**Finding the crystal among crystals that contain iron with the wanted mean nearest-neighbour distance**

Which of these 9 crystals that contain iron has a mean nearest-neighbour distance of 2.422 Å, within 0.030 Å? We calculate the mean nearest-neighbour distance one candidate at a time with PBE in the unnamed code.

The table gives the known mean atomic mass of each candidate.

| candidate | structure | mean atomic mass (u) |
|---|---|---|
| Fe3Ni2 | Fmmm | 57 |
| GaFeSbAsO6 | R3 | 42 |
| Fe7Co6Ni | P2/m | 57 |
| Fe4NiPd3B8 | Cm | 43 |
| ZrFe2WO8 | Amm2 | 43 |
| Fe7Co4Ni3 | P4/mmm | 57 |
| Mn2Fe2Ni5Pt | P4mm | 71 |
| FeMoBiP | Pm | 98 |
| FeCo | Fd-3m | 57 |

Earlier results for crystals that contain iron show that those with a higher mean atomic mass mostly have a larger mean nearest-neighbour distance. We use this to guide the choice.

1. We began with Fe4NiPd3B8, whose mean nearest-neighbour distance comes out at 1.980 Å.
2. To bring the value up to the target, we chose a crystal with a higher mean atomic mass, namely Mn2Fe2Ni5Pt at 71 u. The result is 2.532 Å.
3. Too high. Going to a lower mean atomic mass, we tried Fe3Ni2 (57 u) and got 2.442 Å.

So this is the crystal we were looking for, and the search ends after three runs.